### Finding the biaxial strain in the (0001) plane that gives Ni2AsP (P-6m2) a chosen volume per atom

We seek the biaxial strain in the (0001) plane at which Ni2AsP (P-6m2) has a volume per atom of 13.456 Å³, to within 0.020 Å³, and we use PET-OMAD-S in UPET to find it. Our calculations admit no settings other than 0, +1, +2 and +3 %.

We begin at +1 % and obtain 13.173 Å³. So far the value is too low. Given that stretching a crystal usually gives it more volume, the search turns to +2 %, where the calculation yields 13.312 Å³. Drawing a straight line through the last two results, we expect the target at about +3.0 %. The nearest setting we can use is +3 %, which yields 13.458 Å³. With this value inside the tolerance, the search stops. It takes three runs in all.